Take Zr3MoN4 (Cmmm). Which pressure gives it a lattice parameter a of 6.2768 Å, to within 0.0040 Å? We'll find out by running PBEsol in the unnamed code. Runs are possible at 0, 3, 6 and 12 GPa. That's the full list.

First run: 6 GPa. Result: 6.2540 Å. Right now we are too low. Here is the physics: pressure usually shortens the lattice parameters. That points to 3 GPa. The result is 6.2748 Å. This one is within the tolerance. So we are finished. It took two runs.